Target: a lattice parameter c of 5.645 Å for CaGa4O7 (C2/c), within 0.009 Å. Setting: share of Ga replaced by Al. Method: MACE-MPA-0+D3(BJ) in MACE 0.3.16. Calculations are available only at 0, 25, 50, 87.5 and 100 %.

The search begins at 100 %, with a result of 5.462 Å. The search began at an end of the available settings. That result falls short of the target. The next candidate is 87.5 %, on the only side left. It yields 5.478 Å. The last step went the right way but not far enough. The next run, at 25 %, gives 5.596 Å. Still short of the target. A run further on, at 0 %, yields 5.640 Å. It matches the target of 5.645 Å within the tolerance. No further runs are needed.